Dependence of the volume per atom of Ba2NaLiH6 (Fm-3m) on share of Ba replaced by Sr

Calculations with PBE in GPAW 26.7.0 are used to identify the share of Ba replaced by Sr that brings the volume per atom of Ba2NaLiH6 (Fm-3m) to 13.65 Å³, within 0.08 Å³. Calculations can be performed only at the following settings: 0, 25, 50, 75 and 100 %.

The starting point is 0 %, which gives 14.02 Å³. A result above the target at the outermost setting leaves only one direction open for the search. The calculation proceeds to 50 %, which gives 13.20 Å³. A linear estimate based on the last two results places the target near 23 %. The run is therefore made at 25 %, the closest available setting, and yields 13.61 Å³. This agrees with the target within the tolerance, so no further calculation is required.